We look for the biaxial strain in the (001) plane that gives AuI (P4_2/ncm) a density of 8.47 g/cm³, within 0.02 g/cm³, using PET-OMat-S+D3(BJ) calculations in UPET 0.3.1. The available runs cover 0, +1.5, +3 and +4.5 % and nothing in between.

A first run at 0 % returns 8.60 g/cm³.

So far the result is too high, and stretching a crystal usually lowers its density. That points the search toward +1.5 %, where the value becomes 8.47 g/cm³. With the target reached within the tolerance, no further runs are needed. In total the search took two runs.